For Si7Ge (Pmm2), the minimum direct gap depends on shear strain between [100] and [010]. The aim is a value of 0.437 eV, within 0.008 eV. The calculations are done with AM05 in VASP. The settings at which a calculation may be performed are restricted to 0, +1.5, +3 and +4.5 %.

The first run is at 0 %. It gives 0.590 eV. The first value was too high. It came from a setting at the end of the range. Every other setting lies on the same side. We try +1.5 % and get 0.541 eV. A linear estimate from the last two runs points to about +4.7 %. The run at +4.5 % is the nearest possible. Its value is 0.439 eV. The target is met within the tolerance. That ends the search after three runs.